Finding the pressure at which Ga3AsN2 (R3) has a given lattice parameter c

Exercise: at which pressure does the lattice parameter c of Ga3AsN2 (R3) reach 16.81 Å, within 0.01 Å? We answer this with calculations using PBEsol in VASP. The allowed settings are 0, 1.5, 3 and 4.5 GPa. We cannot run a calculation at any other setting.

At 0 GPa, the first calculation gives 16.99 Å. The value so far is too high. We know that pressure usually shortens the lattice parameters. So the next setting is 3 GPa, on the side this points to. It gives 16.86 Å. Draw a straight line through the last two results. It meets the target near 4.2 GPa. We run at 4.5 GPa, the closest setting. The result is 16.81 Å. This meets the target of 16.81 Å within the tolerance. The search took three runs.